Which of 10 crystals of space group C2/m reaches a band gap of 3.4 eV within 0.1 eV? I address this with LDA calculations in VASP 6.6.1, one candidate after another. All structures were relaxed with HSE06 prior to the calculations reported here.

The mean atomic mass is already known for every candidate and is listed below.

| candidate | mean atomic mass (u) |
|---|---|
| Pb2TeSe | 155.2 |
| SrW2O6 | 61.3 |
| LaGa2Ag3O6 | 58.2 |
| SnO2 | 50.2 |
| Y2C3N6 | 27.1 |
| ZrSnO4 | 45.7 |
| Ba2LaNbO6 | 60.2 |
| Ca2Ge3O8 | 32.8 |
| Ba2Sn3O8 | 58.4 |
| ZrO2 | 41.1 |

I guide the selection by a trend seen in earlier results for crystals of space group C2/m: a higher mean atomic mass mostly comes with a smaller band gap.

1. The first candidate is ZrO2, for which I obtain 4.4 eV.
2. Too high. A crystal with a higher mean atomic mass comes next, namely SrW2O6 at 61.3 u, which gives 1.3 eV.
3. A straight line through the last two results puts the target at a mean atomic mass of about 47.6 u. Of the remaining candidates, ZrSnO4 (45.7 u) comes closest and gives 3.4 eV.

I therefore take this crystal as the one I was looking for, since its result meets the target within the tolerance. In total I made three runs.